Using MACE-MPA-0 in MACE, we searched for the pressure at which the mean nearest-neighbour distance of LiFeAgTe2 (C2/m) equalled 2.658 Å within 0.004 Å. Runs could be carried out only at 0, 1.5, 3 and 6 GPa, so the search was restricted to these settings.

Starting at 1.5 GPa, we found 2.716 Å.

The result so far was too high. Since pressure usually brings the atoms closer together, the next run used 3 GPa, which gave 2.692 Å.

From the last two runs, a linear estimate put the target at about 5.1 GPa. The nearest setting we could use was 6 GPa. It gave 2.661 Å.

With 2.661 Å at 6 GPa, the target of 2.658 Å was met after three runs.